Among 12 crystals of space group P4mm that contain oxygen, we searched for one with a minimum direct gap of 3.8 eV, within 0.1 eV, calculating one candidate at a time with the unnamed code at the PBE level. Table entries below give the formation energy of each candidate as known from earlier calculations.

```
candidate,formation energy (eV/atom)
Ba2SrTi3O9,-3.114
KTaAl2O6,-2.334
MoTeO6,-1.269
Sr2ZrHfO6,-3.268
PbTiO3,-2.317
Ba2TiSnO6,-2.640
InBiO2,-1.030
TiSnPb2O6,-1.830
SrZr2PbO6,-2.849
KLa2TaO6,-2.937
KSc2TaO6,-2.847
Sr2ZrPbO6,-2.417
```

For crystals of space group P4mm that contain oxygen, earlier results indicate that the minimum direct gap is mostly smaller where the formation energy is higher. We use this to guide the choice. For the first candidate, Ba2TiSnO6, the calculation gives 2.8 eV. The value lies below the target, and the next candidate, Sr2ZrHfO6, has a lower formation energy of −3.268 eV/atom. It yields 3.8 eV. As this value agrees with 3.8 eV within the tolerance, this is the crystal sought, and the search ends here.